Screening crystals of space group C222 for a target Debye temperature

Which of 15 crystals of space group C222 has a Debye temperature of 228.00 K, within 10.00 K? The Debye temperature is calculated with GFN1-xTB in tblite, one candidate at a time.

The volume per atom of each candidate, known from earlier calculations:

\begin{tabular}{lr}
\hline
candidate & volume per atom (Å³) \\
\hline
In6AsP5 & 26.8 \\
In3As2P & 27.5 \\
In3AsP2 & 27.0 \\
Al6SbAsP4 & 21.9 \\
Al6P5N & 19.9 \\
Al4Ga2SbAs4P & 22.8 \\
Al4GaInAs6 & 22.6 \\
AlGa2In2P5 & 23.5 \\
In6SbAsP4 & 27.9 \\
Al4GaInP6 & 22.3 \\
In6P5N & 24.9 \\
B6SbAsP4 & 12.8 \\
AlGa2As3 & 23.2 \\
Al2Ga3InAs6 & 23.3 \\
Al2Ga4As5P & 22.9 \\
\hline
\end{tabular}

Earlier results show a pattern for crystals of space group C222. Those with a larger volume per atom mostly have a lower Debye temperature, which guides the next pick.

First: In6SbAsP4, with a Debye temperature of 196.88 K. The result falls short, so the search moves to a smaller volume per atom: In3AsP2 (27.0 Å³) yields 230.36 K. The match to 228.00 K identifies this crystal as the one sought. Two runs were made in all.